A crystal is sought among 8 crystals that contain aluminium whose effective hole mass lies within 0.02 mₑ of 0.77 mₑ. The candidates are calculated in turn with revPBE+D3(BJ), run in CP2K. All calculations used structures previously relaxed with PBE.

Earlier calculations have already determined the minimum direct gap of each candidate. These values are listed here.

```
candidate,minimum direct gap (eV)
Al5As2P3 (R3m),2.25
AlGa5N6 (Cm),2.11
AlCuS2 (I-42d),1.58
AlGaIn3P5 (Cm),1.04
AlGa2BAs4 (Pm),0.61
Al2GaIn2P5 (R3m),1.02
Al4C3 (R-3m),2.22
Al2GaN3 (P6_3mc),3.05
```

Among crystals that contain aluminium, earlier results show a common trend: the larger the minimum direct gap, the larger the effective hole mass, in most cases. This trend directs the search.

1. First, Al5As2P3 is calculated, with an effective hole mass of 0.30 mₑ.
2. A candidate with a larger minimum direct gap should bring the value up. The next one is Al2GaN3, whose minimum direct gap is 3.05 eV, and it gives 0.78 mₑ.

Its result lies within the tolerance, so this is the crystal that was looked for.